# Matching a set volume per atom among crystals that contain silver

Among 13 crystals that contain silver, the search looks for a volume per atom of 18.72 Å³, within 0.40 Å³. Each candidate is calculated in turn with PBEsol in VASP. The candidates and their known mean atomic masses:

\begin{tabular}{lrr}
\hline
candidate & structure & mean atomic mass (u) \\
\hline
InAg & Pm & 111.34 \\
YZnAgP2 & P3m1 & 64.82 \\
V2GaAgO6 & P4/mmm & 37.55 \\
Ag3SbO3 & I-43m & 70.48 \\
AgSbSeO & P3m1 & 81.15 \\
Al2AgAsSe2 & I-4m2 & 65.78 \\
AlCoAg & P3m1 & 64.59 \\
CaAgAs & P6\_3/mmc & 74.29 \\
AlAg & P2/m & 67.43 \\
Ag2GePbS4 & Aem2 & 77.98 \\
In2Ag2Au3Sb3 & C2/m & 140.16 \\
Ag2Se & antifluorite & 98.24 \\
NaAgB2Te4 & I422 & 82.86 \\
\hline
\end{tabular}

Among crystals that contain silver, a higher mean atomic mass has mostly gone with a larger volume per atom in earlier results, and the choice follows this.

Ag2Se is run first and yields 20.78 Å³. That is too high, so a crystal with a lower mean atomic mass is next: NaAgB2Te4, at 82.86 u. It gives 22.39 Å³. For NaAgB2Te4, the result moved away from the target. Mean atomic mass does not tell the whole story, so the search continues. With the result above the target, YZnAgP2 is calculated next, as its mean atomic mass of 64.82 u is lower. This yields 18.66 Å³. With this result the search is complete: this crystal meets 18.72 Å³.